# Finding the biaxial strain in the (001) plane at which TaNbAl2O8 (Cm) reaches a given volume per atom

The task is to find the biaxial strain in the (001) plane that brings the volume per atom of TaNbAl2O8 (Cm) to 12.26 Å³, within 0.01 Å³. Each run is a calculation with PBE in VASP. Calculations are available only at the following settings: -3, -2, -1 and 0 %.

At -3 %, the starting point, the value is 12.03 Å³. The current value is too low. We recall that stretching a crystal usually gives it more volume. This points to -1 % as the next setting, and the calculation gives 12.17 Å³.

Drawing a straight line through the last two points, we expect the target near +0.3 %. The run at 0 %, the nearest setting, gives 12.26 Å³. This lies within the tolerance of the target, so the search ends.